For Bi2S3 (single layer), we vary the biaxial strain in its plane and calculate the mean nearest-neighbour distance with PBEsol in VASP until it meets 2.7816 Å, within 0.0020 Å. The available runs cover -2, -1, 0, +1 and +2 % and no other settings.

A first run at 0 % returns 2.7652 Å.

Because stretching a crystal usually moves its atoms apart, a result that is too low points to +2 % as the next setting. That run gives 2.7810 Å. With the result inside the tolerance around the target of 2.7816 Å, the search finishes after two runs.